This section finds the pressure that gives Ru (hcp) a maximum zone-centre phonon frequency without LO shift of 279 cm⁻¹. The tolerance is 1 cm⁻¹. PBEsol calculations in VASP are used. The choice of setting is limited to 0, 3, 6 and 9 GPa.

We start at 3 GPa. The result is 274 cm⁻¹.

This lies below the target. A second setting, 6 GPa, is tried to find the direction. The result is 279 cm⁻¹.

The target is met within the tolerance, and the search is complete.